We seek the biaxial strain in the (10-10) plane that brings the volume per atom of Cd2SeS (P3m1) to 28.568 Å³. The tolerance is 0.030 Å³. Calculations use PBE in VASP. Calculations are available only at 0, +0.8, +1.6 and +2.4 %.

We start at 0 %. This gives 27.927 Å³. The current result is too low. It is known that stretching a crystal usually gives it more volume. The search therefore moves to +1.6 %, which gives 28.352 Å³. A straight line through the last two runs reaches the target at about +2.41 %. The nearest available setting is +2.4 %. It gives 28.566 Å³. This value is close enough to 28.568 Å³. The search is complete after three runs.